**Finding a crystal with a chosen effective hole mass among crystals of space group Pm**

Target: an effective hole mass of 0.21 mₑ, within 0.03 mₑ. Candidates: 8 crystals of space group Pm. I calculate them one by one with r2SCAN+D3(BJ), in VASP 6.6.1. Before computing the values, I relaxed the structures with PBE+D3(BJ). Known band gaps of the candidates, from earlier calculations:

```
candidate      band gap (eV)
Sb8Se5S7                1.10
Sb8SeS11                1.29
AlGaIn2Te2Se2           0.64
Sn4Se5S3                0.82
BiSb3Te4Se2             0.31
SiSnSe2S2               0.40
Bi2Sb2Te5S              0.44
Bi2Sb2Se3S3             0.39
```

Among crystals of space group Pm, a larger band gap has mostly gone with a larger effective hole mass in earlier results. This guides my choice.

BiSb3Te4Se2 comes first. It gives 0.06 mₑ. That is below the target. Next is Bi2Sb2Te5S, with a larger band gap of 0.44 eV. Result: 0.10 mₑ. A linear estimate gives a band gap of about 0.80 eV. Among the remaining candidates, Sn4Se5S3 is closest with 0.82 eV. It gives 0.73 mₑ. The result is above the target, so the next pick has a smaller band gap. That is AlGaIn2Te2Se2, with 0.64 eV, and it gives 0.19 mₑ. This crystal meets the target. Done after four runs.